**Setting the biaxial strain in the (11-20) plane so that CoNiO2 (R-3m) has the required Fermi velocity**

Task: determine the biaxial strain in the (11-20) plane for which the Fermi velocity of CoNiO2 (R-3m) equals 1.238 ×10⁵ m/s to within 0.006 ×10⁵ m/s, using PBE calculations in VASP. Only -2.4, -1.2, 0, +1.2 and +2.4 % may be used as settings for the runs.

The first run, at +2.4 %, gives 1.264 ×10⁵ m/s. The first run, at the outermost setting, gave a value that is too high. With that, the search can only move in one direction. Next comes +1.2 %, with a result of 1.256 ×10⁵ m/s. A straight line through the last two runs reaches the target at about −1.5 %. The nearest available setting is −1.2 %, which gives 1.159 ×10⁵ m/s. With the target between the values at −1.2 % and +1.2 %, we take 0 % and find 1.227 ×10⁵ m/s. So no available setting reaches 1.238 ×10⁵ m/s within the tolerance: 0 % and +1.2 % are neighbours whose results lie on either side of it. We settle on 0 %, the closer of the two, with 1.227 ×10⁵ m/s. By linear interpolation the target corresponds to about +0.5 %.

For reference, all of the runs are set out below in the order in which they were made.

```
strain (%)  mean Fermi velocity (×10⁵ m/s)
2.4                                  1.264
1.2                                  1.256
−1.2                                 1.159
0                                    1.227
```